Target: mean nearest-neighbour distance of 1.8343 Å for MgSiN2 (Pna2_1), within 0.0009 Å. Setting to vary: biaxial strain in the (010) plane. Calculations with PBE in CP2K 2026.2. Settings are limited to -1.2, 0, +1.2 and +2.4 %. Other values cannot be run.

Started at 0 %. Result: 1.8384 Å. -1.2 % is next, because stretching a crystal usually moves its atoms apart and the value so far is too high. It gives 1.8341 Å.

That is within the tolerance. We stop here. For exactly 1.8343 Å, interpolation gives about -1.14 %.